The search covers 13 crystals that contain lithium, of which one with an effective hole mass of 1.811 mₑ, to within 0.100 mₑ, is required. Each candidate is calculated individually with PBEsol in CP2K 2026.2.

For each candidate, the band gap has been determined in earlier calculations. These values are collected below.

| candidate | structure | band gap (eV) |
|---|---|---|
| Li2TaNbO6 | R-3 | 2.841 |
| LiPF4 | P-43m | 3.276 |
| LiCrSeS | Cm | 0.714 |
| LiZnPS4 | I-4 | 2.453 |
| Li2TlBiCl6 | Fm-3m | 1.387 |
| Li4Zn3CdAs4 | P-43m | 0.397 |
| Li2ZnSiSe2S2 | C2 | 2.069 |
| KLiGe2 | Imm2 | 0.387 |
| LiCrS2 | C2/m | 0.944 |
| BaLi2I4 | P-42m | 3.346 |
| LiPN2 | I-42d | 3.692 |
| CaLiP | P-62m | 1.250 |
| LiO | P6_3/mmc | 1.974 |

For crystals that contain lithium, earlier results suggest that a larger band gap usually accompanies a larger effective hole mass, and the candidates are chosen with this in mind. LiPF4 is calculated first and gives 5.441 mₑ. Being too high, this value points to a crystal with a smaller band gap. Li4Zn3CdAs4, with 0.397 eV, is calculated next and gives 0.088 mₑ. On a linear estimate, the target should be met at a band gap near 1.324 eV. Li2TlBiCl6, with a band gap of 1.387 eV, is the nearest of the remaining crystals and gives 0.158 mₑ. This result is too low, so a crystal with a larger band gap is taken next: LiZnPS4, with a band gap of 2.453 eV. It gives 0.876 mₑ. Being too low, this value points to a crystal with a larger band gap. Li2TaNbO6, with 2.841 eV, is calculated next and gives 1.778 mₑ. This crystal thus satisfies the criterion, and the search ends here.